## Searching crystals that contain gallium for a target formation energy

Candidates: 10 crystals that contain gallium. Wanted: a formation energy of −0.418 eV/atom, tolerance 0.020 eV/atom. The formation energy is computed candidate by candidate with PBE+D3 in CP2K.

Earlier calculations give the mean nearest-neighbour distance for every candidate. These values are listed here.

| candidate | structure | mean nearest-neighbour distance (Å) |
|---|---|---|
| GaCuSe2 | I-42d | 2.4219 |
| Ga2SbAs | P3m1 | 2.5404 |
| LuAlGaInO6 | Cm | 1.9432 |
| GaS | P-6m2 | 2.3484 |
| Al3Ga4As6P | I-4m2 | 2.4558 |
| AlGaInSb3 | Cm | 2.7077 |
| GaInSe2 | P-6m2 | 2.5693 |
| Ga6AsP5 | P3m1 | 2.3804 |
| AlGaIn2Sb4 | P-4m2 | 2.7401 |
| Al2Ga2Sb2AsP | Pm | 2.4826 |

Known trend for crystals that contain gallium: mean nearest-neighbour distance and formation energy mostly rise together. The choice of candidates follows this.

The first candidate is Al2Ga2Sb2AsP. Its formation energy comes out as −0.269 eV/atom. Too high. So the next pick has a smaller mean nearest-neighbour distance. GaCuSe2, with 2.4219 Å, gives −0.522 eV/atom. Drawing a straight line through the last two results gives a mean nearest-neighbour distance of about 2.4469 Å. Al3Ga4As6P, at 2.4558 Å, is the nearest candidate left. Its result is −0.447 eV/atom. End of search. The mean nearest-neighbour distance of the wanted crystal should be between 2.4558 Å and 2.4826 Å. That estimate rests on the results and on the search rule. No untried candidate falls in this range. The closest result came from Al3Ga4As6P: −0.447 eV/atom. Total: three runs.